We have 15 crystals that contain scandium, and we want to find one with a band gap of 4.74 eV, within 0.20 eV. The band gap is calculated with PBEsol in the unnamed plane-wave code, one candidate at a time. Earlier calculations give us the volume per atom of every candidate. These values are collected in the following table.

| candidate | structure | volume per atom (Å³) |
|---|---|---|
| ScGaAu | P6_3mc | 17.8 |
| ScGa2InO6 | P-3m1 | 11.2 |
| ScGaO3 | R3 | 11.0 |
| MgScGe | P6_3/mmc | 18.6 |
| LuYSc2O6 | Imm2 | 12.2 |
| Sc2Al2SnC2 | R3m | 17.1 |
| ScGa2BN4 | Cm | 10.5 |
| Sc3GaN4 | C2/c | 10.8 |
| Sc3B5As7P | Pm | 16.3 |
| Sc2FeCoO6 | R3 | 10.3 |
| YScN2 | P4/mmm | 12.8 |
| Sc2O3 | Pna2_1 | 12.2 |
| ScAgGe | P-62m | 17.8 |
| ScAlO3 | R3c | 9.7 |
| MgSc2NbO6 | R32 | 11.7 |

When we choose among the candidates, a pattern from earlier results helps. In crystals that contain scandium, those with a larger volume per atom mostly have a smaller band gap.

1. We begin the search with ScGaO3. The result is 3.96 eV.
2. Since the value is too low, a crystal with a smaller volume per atom is chosen next. This is ScAlO3, with 9.7 Å³, and it gives 4.75 eV.

This lies close enough to 4.74 eV, so the search ends with this crystal after two runs.